Protocol: the biaxial strain in the (0001) plane needed for a target in-plane stress of SrHgO2 (R-3m)

Aim: the biaxial strain in the (0001) plane that brings the in-plane stress of SrHgO2 (R-3m) to -0.61 GPa, within 0.10 GPa. Method: r2SCAN in VASP. I can run the calculations only at the following settings: -1.5, -0.75, +0.75 and +1.5 %.

I begin with a run at +0.75 % and obtain 0.65 GPa. The result so far is too high. Since more stretching needs more tensile stress, I move to -0.75 %, which gives -0.66 GPa. This is within the tolerance, so I stop here.